At which biaxial strain in the (001) plane does the density of Na2Zn2SiSe (P4mm) come to 3.787 g/cm³? We accept results within 0.020 g/cm³. The calculations use PBEsol in GPAW 26.7.0. Only the following settings are possible for the runs: -3, -1.5, 0, +1.5 and +3 %.

The first result, at 0 %, is 3.860 g/cm³. The value so far is too high. We know that stretching a crystal usually lowers its density. So the next run used +3 %. It gave 3.712 g/cm³. From the last two runs, a straight line puts the target near +1.5 %. We use +1.5 %, which is nearest. This gives 3.784 g/cm³. So the target of 3.787 g/cm³ is met within the tolerance. It took three runs.